**Selection of a crystal by longitudinal speed of sound from crystals of space group P2/m**

Among 9 crystals of space group P2/m, we search for one with a longitudinal speed of sound of 5.09 km/s, within 0.09 km/s. Candidates are calculated one at a time with PET-OMat-S in UPET. The table lists the known mean atomic mass of every candidate.

```
candidate    mean atomic mass (u)
Zr4Si3Ge                    65.22
FeNiPt2                    126.17
CoNi2AuSn4                 106.02
Ti4Si3Ge                    43.54
Co3Ni4Pt                    75.83
Hf4Si3Ge                   108.86
Fe2Co2NiPd3                 75.94
Ni3Cu3Ir2                   93.89
Y2ScInN4                    49.20
```

Among crystals of space group P2/m, a higher mean atomic mass has mostly gone with a lower longitudinal speed of sound in earlier results. The search uses this as a guide. The first candidate is Ti4Si3Ge, with a longitudinal speed of sound of 6.37 km/s. This is too high, so a crystal with a higher mean atomic mass is next: Co3Ni4Pt, at 75.83 u. It gives 5.34 km/s. A straight line through the last two points meets the target at a mean atomic mass of about 83.67 u, so Fe2Co2NiPd3 (75.94 u) is next. It gives 5.02 km/s. With the target of 5.09 km/s met within tolerance, this crystal ends the search. In total, three runs were made.